Task: determine the biaxial strain in the (001) plane for which the in-plane stress of Ni2SiGe (P2_1) equals -3.170 GPa to within 0.300 GPa, using PBEsol calculations in VASP. We may carry out runs at -2.4, -1.2, +1.2 and +2.4 % and at no intermediate or additional settings.

A first calculation at -1.2 % yields -1.689 GPa.

The current result is too high. Given that more stretching needs more tensile stress, -2.4 % is the sensible next choice, and it yields -3.342 GPa.

Result: -2.4 % gives -3.342 GPa, which meets the target. Two runs were needed in all.

Interpolation between the runs puts the exact value of -3.170 GPa at about -2.28 %.